# Selecting a candidate by ionisation energy from single layers

Using VASP 6.6.1 with r2SCAN+D4, 13 single layers are screened one at a time for an ionisation energy of 8.7 eV, within 0.1 eV. Prior to the calculations, each structure was relaxed with PBE+D3(BJ).

Below are the candidates with their band gap, obtained in earlier calculations.

```
candidate	band gap (eV)
MgCl2	7.0
CaHBr	4.8
SI2O6	2.5
LiIO4	3.1
CdBr2	3.9
AlOF	6.7
Sb2Te3	1.0
Ga5InTe6	1.7
Sb2S3	1.0
GaTe	1.8
BiClO	3.2
MgAl2S4	2.6
Bi2Sb4Te6Se3	1.0
```

For single layers, earlier results link a larger band gap to a higher ionisation energy in most cases. The choice of candidates follows that trend.

1. Sb2S3 was calculated first and gives 6.0 eV.
2. Too low. Moving to a larger band gap, the next candidate is CaHBr (4.8 eV), which gives 7.2 eV.
3. Next, MgCl2, picked for its larger band gap of 7.0 eV because the last value was too low. It returns 8.6 eV.

Target of 8.7 eV met. This crystal is the one the search was after.